Question: which shear strain between [010] and [001] brings the mean nearest-neighbour distance of Ti4Ni4Si3Ge (Pm) to 2.3749 Å, within 0.0020 Å? We use PBEsol calculations in Quantum ESPRESSO to find out. The available settings are 0, +2.25, +4.5 and +6.75 %. No other values can be used.

First we calculate at 0 %. This gives 2.3849 Å. The first run used the setting at one end of the range, and its value is too high. Only settings on one side are left. The next run uses +4.5 %. It gives 2.3624 Å.

A linear estimate from the last two runs gives about +2.0 %. The nearest setting available is +2.25 %. There we get 2.3735 Å. At +2.25 % we get 2.3735 Å. This meets the target of 2.3749 Å. It took three runs.